The task: find the biaxial strain in the (001) plane at which Si11C (Pm) has an in-plane stress of 2.284 GPa, give or take 0.200 GPa. Calculations with r2SCAN, run in VASP, will answer it. Keep in mind that runs can only be done at the following settings: -1, -0.5, +0.5 and +1 %.

The first calculation, at +0.5 %, gives 1.147 GPa. So far the value is too low. Since more stretching needs more tensile stress, the next setting should lie on the side this points to, so we try +1 %. It gives 2.289 GPa. We are now within the tolerance, which ends the search after two runs. For a finer answer, interpolation between the runs puts exactly 2.284 GPa at roughly +0.998 %.